Using PBEsol0 in PySCF, the band gap is calculated for candidates from 11 crystals that contain selenium in turn until one lies within 0.050 eV of 0.712 eV. All structures had previously been relaxed with PBE+D3(BJ). The candidates and their known mean atomic mass are as follows.

| candidate | structure | mean atomic mass (u) |
|---|---|---|
| MoSe2 | P6_3/mmc | 84.6 |
| MoTeSe | P6_3mc | 100.8 |
| Ga4Se3S | P3m1 | 68.5 |
| In4TeSeS2 | P3m1 | 91.2 |
| Al2TeSe | R3m | 65.1 |
| In4Se3S | P3m1 | 91.0 |
| In2TeSe | R3m | 109.1 |
| HgPbSe2 | P-6m2 | 141.4 |
| W2SeS3 | P3m1 | 90.5 |
| Al4Se3S | P3m1 | 47.1 |
| HfSnSe2S2 | P3m1 | 86.5 |

The candidates are crystals that contain selenium. For such crystals that contain selenium, earlier results link a higher mean atomic mass with a smaller band gap in most cases. The choice relies on this link.

1. The first calculation, for Ga4Se3S, yields a band gap of 2.258 eV.
2. To bring the value down, HgPbSe2 is calculated next, with a higher mean atomic mass of 141.4 u. It yields 0.718 eV.

This crystal meets the target, which ends the search.